The question addressed here is what volume per atom gives B (Pm-3m) a pressure of -6.6 GPa, allowing a deviation of 2.0 GPa. It is answered by calculations with revPBE in VASP 6.6.1. Calculations are available only at 6.23, 6.501, 6.7, 6.771 and 7.042 Å³.

The value obtained at 6.23 Å³, the starting point, is 22.9 GPa. The result up to this point is too high. Given that a smaller volume means a higher pressure, the setting 6.7 Å³ is taken next, and it gives 3.2 GPa. Fitting a straight line to the two most recent points suggests about 6.934 Å³. The closest setting that can be used is 7.042 Å³, where the result is -7.8 GPa. This value meets the target within the tolerance, and the search is therefore complete.